Goal: an elastic constant C12 of 46 GPa, to within 1 GPa. The candidates are 11 crystals that contain mercury. PBEsol+D3(BJ) calculations in SIESTA 5.4.2 are run for one at a time. Earlier calculations give the volume per atom of each candidate. The table lists them.

```
candidate     structure  volume per atom (Å³)
AlHgAsSe            R3m                 24.99
Cd4HgSe5          I-4m2                 28.09
ZnHgSe2           P-4m2                 24.59
Cd2HgTe3           P3m1                 32.67
HgF2           fluorite                 13.53
HgS         zinc blende                 25.22
HgCdSe2           P-4m2                 27.39
Zn2HgTe2Se        I-4m2                 28.01
MgHg3Se2S2          R3m                 25.97
HgTe           wurtzite                 33.78
Mg2HgTe2Se        I-4m2                 30.80
```

Among crystals that contain mercury, a larger volume per atom mostly goes with a lower elastic constant C12. Earlier results show this. We use it to pick the next candidate.

The search begins with Zn2HgTe2Se. It gives 33 GPa. The value is below the target. Next is ZnHgSe2, with a smaller volume per atom of 24.59 Å³. It gives 54 GPa. Draw a straight line through the last two results. It reaches the target near a volume per atom of 25.89 Å³. The closest remaining candidate is MgHg3Se2S2 (25.97 Å³), which gives 54 GPa. That is too high. So a crystal with a larger volume per atom comes next: HgCdSe2, whose volume per atom is 27.39 Å³. It gives 47 GPa. With 47 GPa, HgCdSe2 meets the target. In total, four runs were made.